# Finding a crystal with a specified effective hole mass among crystals of space group C2/m that contain nitrogen

Which of 14 crystals of space group C2/m that contain nitrogen has an effective hole mass of 0.494 mₑ, within 0.010 mₑ? This was determined by calculating the effective hole mass of one candidate at a time in CP2K 2026.2 with LDA. Prior to these calculations, the geometries were relaxed using another method, PBEsol.

For each candidate, band gap is already known from earlier calculations and is listed here:

```
candidate,band gap (eV)
Y2Sc2InN5,0.65
YSc4InN6,0.69
YSc3Al2N6,0.35
Sc2Al2InN5,1.67
Sc3Al2InN6,0.72
Y5InN6,0.50
Sc3Al2N5,0.44
Sc2InN3,0.90
YSc2Al2N5,0.52
Sc2AlGaInN5,0.86
Sc2GaN3,0.61
Sc4AlInN6,0.84
Sc4GaInN6,0.93
YSc2Al3N6,0.81
```

Among crystals of space group C2/m that contain nitrogen, band gap and effective hole mass mostly rise together according to earlier results. This trend was used to pick the next candidate.

Starting with YSc4InN6, a value of 0.469 mₑ is found. The value is too low. A candidate with a larger band gap, YSc2Al3N6 at 0.81 eV, was calculated next and yields 0.459 mₑ. For YSc2Al3N6, the result went the wrong way despite its band gap. Other factors besides band gap clearly play a part, so further candidates are calculated. To bring the result up, Sc4GaInN6 was tried, having a larger band gap of 0.93 eV. It gives 0.534 mₑ. From a straight line through the two most recent results, a band gap of about 0.87 eV is expected to meet the target. Sc2AlGaInN5, with 0.86 eV, is nearest among those left and yields 0.676 mₑ. With Sc2AlGaInN5, the value moved away from the target, which the rule of thumb did not predict. Band gap therefore does not account for everything, and more candidates are tried. To bring the result down, Sc4AlInN6 was tried, having a smaller band gap of 0.84 eV. It gives 0.487 mₑ. The result lies within tolerance, so this is the crystal being searched for.